In search of the right thickness of a film with (10-10) faces: the work function of MoN (P6_3/mmc)

For MoN (P6_3/mmc), I searched for the thickness of a film with (10-10) faces that sets its work function to 4.48 eV, within 0.02 eV, using r2SCAN in the unnamed code. I could only run the calculations at 5, 7.4, 9.9 and 12.4 Å, so the answer has to come from those settings.

I started at 9.9 Å and got 4.79 eV. Too high, but a single run does not show which way the value moves. A second run at 5 Å gives 4.47 eV. That is close enough to the target of 4.48 eV, so the search ends after two runs.